# Tuning the density of NbP (I4_1md) by share of P replaced by As

This search looks for the share of P replaced by As at which the density of NbP (I4_1md) hits 7.5 g/cm³ to within 0.1 g/cm³, using PET-OMAD-S as implemented in UPET. The setup allows runs at 0, 25, 62.5, 87.5 and 100 % and at nothing in between.

Our first setting is 100 %. It gives 8.1 g/cm³.
The first run sat at one end of the available range and came out too high, so only settings on one side remain. The next run uses 87.5 % and gives 7.9 g/cm³.
Drawing a straight line through the last two points puts the target near 62 %. So we go to 62.5 %, which gives 7.6 g/cm³.
This is close enough to the target of 7.5 g/cm³, and the search stops after three runs.